Our task is to find, among 9 crystals of space group P4/mbm that contain nickel, a crystal whose density equals 6.22 g/cm³ within 0.20 g/cm³. Calculations with SevenNet-0 in SevenNet are carried out for one candidate at a time.

The mean atomic mass of each candidate is already known and is listed below.

<table>
<tr><th>candidate</th><th>mean atomic mass (u)</th></tr>
<tr><td>Ga2Ni2Sn</td><td>75.11</td></tr>
<tr><td>Sc2InNi2</td><td>64.42</td></tr>
<tr><td>Ce2InNi2</td><td>102.49</td></tr>
<tr><td>Sc2Ni2Sn</td><td>65.20</td></tr>
<tr><td>Hf2Ni2Sn</td><td>118.62</td></tr>
<tr><td>Lu2InNi2</td><td>116.43</td></tr>
<tr><td>Sr2NiTeO6</td><td>45.75</td></tr>
<tr><td>La2InNi2</td><td>102.01</td></tr>
<tr><td>Mg2Ni2Sn</td><td>56.94</td></tr>
</table>

Among crystals of space group P4/mbm that contain nickel, a higher mean atomic mass has mostly gone together with a higher density in earlier results. We use this tendency to choose among the candidates.

For Sr2NiTeO6, the first candidate, the density is found to be 5.80 g/cm³. As the result is too low, we proceed to Mg2Ni2Sn, whose mean atomic mass of 56.94 u is higher. The calculation gives 5.71 g/cm³. Contrary to the guide, the value for Mg2Ni2Sn departs from the target. The mean atomic mass does not account for everything, and the search is continued. Since the value is too low, the next candidate should have a higher mean atomic mass. We choose Sc2InNi2 (64.42 u), which gives 6.22 g/cm³. This meets the requirement, and the search is complete after three runs.